The task is to find, among 15 crystals of four elements, one whose mean nearest-neighbour distance is 2.20 Å, within 0.03 Å. Candidates are calculated one after another with MACE-MPA-0 in MACE.

Below, each candidate appears with its mean atomic mass, which is already known.

```
candidate    structure  mean atomic mass (u)
Hf2TaNbC4       P4/mmm                  84.9
RbInSiO4          P6_3                  41.8
Ag5PS4I2          Amm2                  79.4
YAl2InN4          P3m1                  39.2
CoPd3SiGe3          Pm                  78.0
SrSn2PbO6       P4/mmm                  62.8
AlGa2InP4         Amm2                  50.6
CsKMnH6          F-43m                  25.9
TaSi8SnC10          Pm                  32.2
CuAgPtSn         F-43m                 121.3
Lu2NiPtSb2         R3m                 141.2
Nd2TiAlO6       P4/mmm                  45.9
LaLu2TiO6         P3m1                  63.3
Li3TaTe2Se2      F-43m                  76.9
Ni3PtSi2Ge2       Amm2                  71.6
```

Among crystals of four elements, a higher mean atomic mass has mostly gone with a larger mean nearest-neighbour distance in earlier results, and this guides which candidate we try.

For Lu2NiPtSb2, the first crystal calculated, the mean nearest-neighbour distance is 2.73 Å. The last value is too high. A lower mean atomic mass points to Ag5PS4I2, at 79.4 u, which gives 2.41 Å. Following a straight line through the last two points, we look for a mean atomic mass near 38.8 u. That leads to YAl2InN4 (39.2 u), with a result of 1.99 Å. A linear estimate based on the last two results gives a mean atomic mass of about 59.3 u. The closest remaining candidate, SrSn2PbO6 with 62.8 u, gives 2.22 Å. This is the crystal we were looking for, so the search ends here.